The task is to find the pressure that gives TaNbP2 (P-6m2) a mean nearest-neighbour distance of 2.5383 Å within 0.0030 Å. Each run is an r2SCAN calculation in GPAW. We can run the calculations at 0, 4, 8 and 16 GPa and at no other setting.

The first run, at 16 GPa, gives 2.4845 Å. So far the value is too low. The next setting follows from the fact that pressure usually brings the atoms closer together, which points to 4 GPa. Its result is 2.5239 Å. A linear estimate from the last two points puts the target near -0.4 GPa. The closest setting that can be run is 0 GPa, and it gives 2.5389 Å. With this result inside the tolerance, the search is complete after three runs.